**Ti2NbAl3 (P-3m1): setting the mean nearest-neighbour distance by thickness of a film with (10-10) faces**

For Ti2NbAl3 (P-3m1), we search for the thickness of a film with (10-10) faces that gives a mean nearest-neighbour distance of 2.6589 Å, with a tolerance of 0.0009 Å. The calculations use MACE-MPA-0 in MACE. Calculations are limited to this set: 3.9, 7.8, 11.7 and 15.6 Å.

Starting at 3.9 Å, we obtain 2.6438 Å.

The first run, at the outermost setting, gave a value that is too low. With that, the search can only move in one direction. Next comes 11.7 Å, with a result of 2.6592 Å. The result lies within the tolerance, which completes the search.